Goal: an elastic constant C33 of 231 GPa, within 20 GPa, among 9 crystals that contain nitrogen. Candidates are calculated singly with PBEsol in VASP.

Table: formation energy for each candidate, taken from earlier calculations.

```json
[
  {"candidate": "Si5PbN8", "structure": "R-3m", "formation energy (eV/atom)": -0.565},
  {"candidate": "Hf2InN", "structure": "P6_3/mmc", "formation energy (eV/atom)": -1.182},
  {"candidate": "VWN", "structure": "R3m", "formation energy (eV/atom)": -0.607},
  {"candidate": "RbN2", "structure": "I4/mmm", "formation energy (eV/atom)": -0.208},
  {"candidate": "ZrTiNbN3", "structure": "I4mm", "formation energy (eV/atom)": -1.679},
  {"candidate": "TiNb3CN3", "structure": "R3m", "formation energy (eV/atom)": -1.267},
  {"candidate": "SrCa2SbN", "structure": "P4/mmm", "formation energy (eV/atom)": -1.100},
  {"candidate": "YInN2", "structure": "P-4m2", "formation energy (eV/atom)": -0.767},
  {"candidate": "NaN3", "structure": "R-3m", "formation energy (eV/atom)": -0.190}
]
```

Guide for the search: in earlier results for crystals that contain nitrogen, a higher formation energy mostly came with a lower elastic constant C33.

Starting with Si5PbN8, the elastic constant C33 comes out as 528 GPa. This is too high, so the next candidate has a higher formation energy: NaN3, at -0.190 eV/atom. It gives 95 GPa. From a straight line through the two latest results, the target lies at a formation energy of roughly -0.308 eV/atom. We take RbN2, with -0.208 eV/atom, and obtain 101 GPa. Outcome of the search: no crystal found. The guiding rule, applied to the data collected, narrows the formation energy of the wanted crystal to the range from -0.565 eV/atom to -0.208 eV/atom. No candidate left untried has a formation energy inside it. Closest so far: RbN2, at 101 GPa.